Which of 15 crystals that contain gallium has a band gap of 4.081 eV, within 0.100 eV? Calculations with AM05 in SIESTA 5.4.2 are run for one candidate at a time. Before these calculations, all structures had been relaxed with r2SCAN.

The candidates and their known mean atomic masses are listed below.

| candidate | mean atomic mass (u) |
|---|---|
| Ga6PN5 (P3m1) | 43.28 |
| AlGa2Sb3 (Imm2) | 88.62 |
| GaIn2Sb3 (Imm2) | 110.77 |
| ScAlGaInAs4 (Pm) | 69.52 |
| Ba6AlGaO10 (I-42m) | 60.04 |
| AlGaO3 (R32) | 28.94 |
| Ga5InN6 (R3) | 45.62 |
| AlGa4P5 (R3m) | 46.07 |
| Ga4SbAs2N (Pmm2) | 70.56 |
| Ga2O3 (R-3c) | 37.49 |
| AlGaBi2 (Pmc2_1) | 128.67 |
| Ga2SbAs (P-6m2) | 84.03 |
| Ga13Ge2 (R-3m) | 70.11 |
| AlGaS3 (C2/m) | 38.58 |
| Ga2InAsP2 (Cc) | 65.19 |

Earlier results for crystals that contain gallium show that the mean atomic mass and the band gap mostly move in opposite directions. This trend guides the choice of candidates.

The calculation begins with Ba6AlGaO10 and yields 0.000 eV.

The value falls short of the target, so the search moves to a lower mean atomic mass. The next candidate, Ga2O3, has 37.49 u. It yields 2.646 eV.

The target lies above this value. The next crystal should have a lower mean atomic mass, and AlGaO3, at 28.94 u, is chosen. Its result is 4.042 eV.

This crystal meets the target of 4.081 eV within the tolerance. Three runs were needed in total.